The question is at which pressure the net spin moment per atom of CrSb (NiAs type) reaches 1.150 μB, within 0.009 μB. Calculations with LDA in FLEUR answer it. The input structures had been relaxed with PBEsol. Runs are available only at 0, 5, 10 and 15 GPa.

The search starts at 0 GPa. The result is 1.226 μB.

The starting setting was the most extreme one available. Its value exceeded the target. Settings on the far side do not exist, so the search moved the other way. With 10 GPa, the value is 1.089 μB.

From a straight line through the last two runs, the target lies at about 5.5 GPa. At 5 GPa, the nearest setting, the result is 1.148 μB.

This is within the tolerance of the target, so the search stops.